I ask at which share of N replaced by C the density of states near the Fermi level of ZrN (rock salt) reaches 0.164 states/eV per atom, within 0.009 states/eV per atom, and answer it with PBE calculations in VASP. For this question I am restricted to runs at 0, 25, 50, 75 and 100 %.

Beginning with 50 %, I get 0.260 states/eV per atom. The value is above the target. A single run does not tell me the direction, so I try 75 % next and get 0.203 states/eV per atom. A straight line through the last two runs reaches the target at about 92 %. The nearest setting available is 100 %, which gives 0.159 states/eV per atom. This run settles the question. The setting 100 % gives 0.159 states/eV per atom.